Target: a shear modulus of 31.37 GPa ± 3.00 GPa. Candidates: 12 crystals of space group P422. Method: PET-OMat-S, UPET 0.3.1, one candidate per run. For each candidate, the formation energy is already available from previous calculations, as follows.

```
candidate,formation energy (eV/atom)
Nb8AlNi2Si,-0.26
Zn2Al8NiCu,-0.13
In8Ni2AgAu,-0.07
HfWTe8,-0.24
TiWTe8,-0.21
TaVS8,-0.48
Ta8Ni3Pt,-0.29
NiPtRh2Pb8,-0.04
Mn2In8CuAu,0.00
NbSbTe8,-0.10
ZrWS8,-0.53
TaNbS8,-0.55
```

Within crystals of space group P422, the formation energy and the shear modulus have so far tended to move in opposite directions, those with a higher formation energy mostly having a lower shear modulus. This informs the selection. The search starts with Mn2In8CuAu, which gives 18.33 GPa. The result falls short of the target. The next candidate therefore has a lower formation energy: NbSbTe8 (−0.10 eV/atom), which gives 9.43 GPa. Against the rule of thumb, NbSbTe8 lies further from the target than before. The formation energy evidently does not decide the matter alone, and the search goes on. Since the value lies below the target, Nb8AlNi2Si is chosen for its lower formation energy of −0.26 eV/atom. Its result is 77.43 GPa. The last two results, taken on a straight line, point to a formation energy of about −0.15 eV/atom. The next candidate is therefore Zn2Al8NiCu (−0.13 eV/atom), giving 29.82 GPa. This crystal meets the target of 31.37 GPa, which concludes the search after four runs.